Calculations with r2SCAN in the unnamed plane-wave code are run on one candidate at a time to find which of 13 crystals that contain potassium has an electronic permittivity of 2.85, within 0.10. Below is the band gap of each candidate, taken from earlier calculations.

```
candidate         band gap (eV)
K4I3Cl (Im-3m)              4.2
K2TaNbO6 (Fm-3m)            2.2
KAg2Cl3 (Immm)              2.2
KSrCO3F (P-6m2)             4.7
K3NbO8 (I-42m)              3.3
KCdCO3F (P-6m2)             2.7
KCaCO3F (P-6m2)             5.0
KMgP (P4/nmm)               2.3
KNaNb2O6 (R3m)              2.8
KLuS2 (R-3m)                2.7
KIn2Cl3 (Immm)              2.5
RbKCl2 (P4/mmm)             5.6
K2SiF6 (Fm-3m)              8.6
```

Earlier results suggest that, within crystals that contain potassium, the electronic permittivity is mostly lower where the band gap is larger. This informs the next choice.

Candidate one is KSrCO3F: 2.25.

The last result is too low, so a crystal with a smaller band gap comes next: K4I3Cl, at 4.2 eV. It gives 2.91.

This crystal is the one sought, and the search ends.